# Finding the pressure that gives Ba2HfTiO6 (P4/mmm) a target maximum zone-centre phonon frequency without LO shift

The target here is a maximum zone-centre phonon frequency without LO shift of 739.51 cm⁻¹ for Ba2HfTiO6 (P4/mmm), accepted within 4.00 cm⁻¹. Runs at different values of the pressure are calculated with PBE in VASP 6.6.1 until one meets it. No run can be made at settings other than 0, 3, 6, 9 and 12 GPa.

The first run, at 0 GPa, gives 720.08 cm⁻¹.

Because the first run was made at an extreme setting and came out too low, every remaining choice lies on one side of it. The workflow therefore moves to 3 GPa, and this run returns 741.76 cm⁻¹. This result is within the tolerance, so the search ends here.